# Searching crystals that contain oxygen for one with a wanted refractive index

Finding which of the 9 crystals that contain oxygen has a refractive index of 1.850, within 0.010, meant calculating the candidates one after the other, which I did with r2SCAN+D4 in the unnamed plane-wave code. For the structures, I took the ones previously relaxed with r2SCAN. The following table gives the band gap of all the candidates, as found in earlier calculations.

```
candidate  structure  band gap (eV)
Ga2O3           R-3c           3.56
AlPO4            I-4           6.50
BiBrO           Pnma           3.13
MgZnO2          P3m1           3.00
Al2O3           C2/m           5.58
Ba2Ag2O3        C2/m           2.14
MgZn4O5         C2/m           2.09
SrTe2O6         Cmcm           2.57
Mg5Zn2O7        C2/m           3.74
```

For crystals that contain oxygen, earlier results show the band gap and refractive index mostly move in opposite directions: where the band gap is larger, the refractive index is mostly lower. That guided the choice.

I started with MgZn4O5, whose refractive index came out at 2.084.

That is too high, so next I took a crystal with a larger band gap: Ga2O3, whose band gap is 3.56 eV. It gave 2.002.

From a straight line through the last two results I estimated a band gap of about 6.28 eV, and AlPO4, at 6.50 eV, was the closest one still untried. Its result was 1.447.

Being too low, the result pointed to a crystal with a smaller band gap. That was Mg5Zn2O7, at 3.74 eV, with a result of 1.853.

That matches 1.850, so this crystal is the one the search was after.